At what biaxial strain in its plane does Sb6Te8S (single layer) reach an ionisation energy of 5.20 eV, within 0.01 eV? I addressed this with a series of HSE03 calculations in VASP 6.6.1. The crystal structures were relaxed beforehand with PBEsol. Calculations can be carried out only at the following settings: 0, +0.8, +1.6 and +2.4 %.

The first run, at 0 %, gave 5.07 eV. My first run, at an end of the range of settings, fell short of the target. With every remaining setting on one side of it, I continued with +1.6 % and obtained 5.20 eV. This lies within the tolerance around the target of 5.20 eV, so I ended the search after two runs.